The question is at which strain along [0001] under uniaxial stress the transverse strain of La2SeO2 (P-3m1) reaches -0.59 %, within 0.06 %. Calculations with PBEsol in Quantum ESPRESSO answer it. Runs are available only at -2, -1, +1 and +2 %.

Run one is at -2 % and gives 0.62 %. So far the result is too high. Because a crystal that is stretched in one direction usually shrinks across it, the search moved to -1 %. That run gave 0.30 %. The last two runs, joined by a straight line, point to about +1.8 %. The next run is at +2 %, the nearest setting. It gives -0.55 %. The target of -0.59 % is reached within the tolerance. The search ends here after three runs.